We search 8 films that contain bismuth for an ionisation energy of 4.65 eV within 0.03 eV, calculating each candidate separately with LDA in GPAW 26.7.0. A prior relaxation with PBE provides the crystal structures for these calculations. Each candidate already has a band gap from earlier calculations. The table collects these values.

```
candidate           crystal structure                    film  band gap (eV)
In2BiSb(11-20)                      –  7 Å, Bi at the surface          0.177
Bi2SeO2(101)                   I4/mmm                   3.7 Å          1.626
In6BiSb3P2(11-20)                   –   7 Å, P at the surface          0.367
In6BiSb3As2(11-20)                  –  7 Å, As at the surface          0.331
Ga4BiSbP2(11-20)                    –  8 Å, Bi at the surface          0.927
Ga3BiAs2(100)                   I-4m2                   4.2 Å          0.511
AlGaBiAs(11-20)                   R3m                   8.6 Å          0.557
BiSeCl(010)                      Pnma                   8.3 Å          1.940
```

Among films that contain bismuth, a larger band gap mostly goes with a higher ionisation energy, according to earlier results. The search uses this to pick candidates.

We start with In6BiSb3P2(11-20), whose ionisation energy comes out as 5.03 eV.

Too high, so we choose In2BiSb(11-20), whose band gap is smaller at 0.177 eV. Its result is 4.63 eV.

That matches the target of 4.65 eV within the tolerance, and the search ends after two runs.